We search 15 crystals that contain cadmium for one with a longitudinal speed of sound of 4.87 km/s (to within 0.10 km/s), calculating candidates one by one with PET-OMAD-S in UPET 0.3.1.

From earlier calculations, the candidates have the following values of mean nearest-neighbour distance.

| candidate | structure | mean nearest-neighbour distance (Å) |
|---|---|---|
| CdTe | wurtzite | 2.812 |
| Ga3CdPt2 | Pn-3m | 2.618 |
| CdSnBiP | R3m | 2.613 |
| Ca2MgCd3Sb4 | Cm | 2.917 |
| CdSiN2 | P3m1 | 1.833 |
| BeCd2SeS2 | Imm2 | 2.358 |
| CdTiO3 | R-3 | 1.945 |
| Cd2HgSe3 | I-4m2 | 2.637 |
| Cd6TeSe5 | R3 | 2.647 |
| CdHg2S3 | I-4m2 | 2.533 |
| Ca3TlCd2 | P-3m1 | 3.269 |
| CdSnN2 | R3m | 2.086 |
| ZnCdHgSe3 | Imm2 | 2.547 |
| ZnCdTe2 | P-4m2 | 2.687 |
| ZnCdTeSe | P3m1 | 2.571 |

We are guided by a trend from earlier results for crystals that contain cadmium: a larger mean nearest-neighbour distance mostly comes with a lower longitudinal speed of sound.

The first candidate is CdSiN2, with a longitudinal speed of sound of 6.49 km/s. To bring the value down, the search moves to a larger mean nearest-neighbour distance and takes BeCd2SeS2 (2.358 Å), which gives 4.50 km/s. Since the value falls short, we try CdSnN2, whose mean nearest-neighbour distance is smaller at 2.086 Å. It gives 4.94 km/s. The search ends here, since this crystal is the one that matches 4.87 km/s.